Aim: the strain along [0001] under uniaxial stress that brings the volume per atom of AlBSbP (P3m1) to 19.443 Å³, within 0.020 Å³. Method: PBEsol in VASP. The protocol allows runs at 0, +0.8, +1.6 and +2.4 % and at no other settings.

The first run, at 0 %, gives 19.339 Å³. So far the value is too low. It is known that stretching a crystal usually gives it more volume. I therefore choose +1.6 % as the next setting and obtain 19.562 Å³.

I estimate the target at about +0.75 % with a straight line through the previous two runs. Running at +0.8 %, the nearest setting, I obtain 19.449 Å³. The result lies within the tolerance. I end the search after three runs.